## Search over strain along [010] under uniaxial stress for a prescribed mean nearest-neighbour distance in Al2AsP (Pmn2_1)

Calculations with MACE-MPA-0 in MACE were used to find the strain along [010] under uniaxial stress that brings the mean nearest-neighbour distance of Al2AsP (Pmn2_1) to 2.4056 Å within 0.0010 Å. Calculations are available only at -2.4, -1.2, 0, +1.2 and +2.4 %.

The search starts at 0 %, with a result of 2.4097 Å. The result is too high. The side of the next step is fixed by the fact that stretching a crystal usually moves its atoms apart, and the run at -1.2 % gave 2.4034 Å. The search ends without a setting within the tolerance. The target of 2.4056 Å falls between the results at -1.2 % and 0 %, which are neighbours. Of these, -1.2 % comes closest with 2.4034 Å. A linear estimate puts the target at about -0.8 %.